## Search over pressure for a chosen electronic permittivity of GeO2 (rutile)

PBEsol calculations in Quantum ESPRESSO are used to find the pressure at which GeO2 (rutile) has an electronic permittivity of 4.30, to within 0.01. Calculations can be done at 0, 3, 6, 9 and 12 GPa only.

Run 1 at 0 GPa yields 4.42. First run at an extreme setting: the value is too high. All remaining settings lie on one side of it. Next is 6 GPa, with a result of 4.30. That is near enough to 4.30, so the search ends after two runs.